### Crystals of space group R-3m: selection by elastic constant C12

Among 11 crystals of space group R-3m, a crystal is sought whose elastic constant C12 equals 30.4 GPa, within 2.0 GPa. Each candidate is calculated in turn with r2SCAN+rVV10 in the unnamed plane-wave code. The following table lists the mean nearest-neighbour distance of each candidate, known from earlier calculations.

| candidate | mean nearest-neighbour distance (Å) |
|---|---|
| CdCl2 | 2.6375 |
| InAgO2 | 2.1002 |
| As2Te2Se | 2.8032 |
| CdPbI4 | 3.1176 |
| Sc2Te2Se | 2.8264 |
| Cu3AgO2 | 1.8846 |
| NiCl2 | 2.3886 |
| MnCl2 | 2.5281 |
| Bi2Te2Se | 3.0533 |
| Ge2SeS | 2.7227 |
| BaHgO2 | 2.1405 |

Earlier results for crystals of space group R-3m show that those with a larger mean nearest-neighbour distance mostly have a lower elastic constant C12, and this guides the choice. For the first candidate, As2Te2Se, the elastic constant C12 comes out as 22.2 GPa. This is too low, so a crystal with a smaller mean nearest-neighbour distance comes next: CdCl2, whose mean nearest-neighbour distance is 2.6375 Å. It gives 23.2 GPa. A smaller mean nearest-neighbour distance is needed after this low result, and MnCl2, at 2.5281 Å, is calculated next, giving 22.3 GPa. With MnCl2, the value moves away from the target despite the rule of thumb, so the mean nearest-neighbour distance cannot be all that counts. The search proceeds. Since the result falls short of the target, the next candidate is NiCl2, with a smaller mean nearest-neighbour distance of 2.3886 Å. Its result is 29.7 GPa. The target is met by NiCl2, which gives 29.7 GPa. In total, four runs were needed.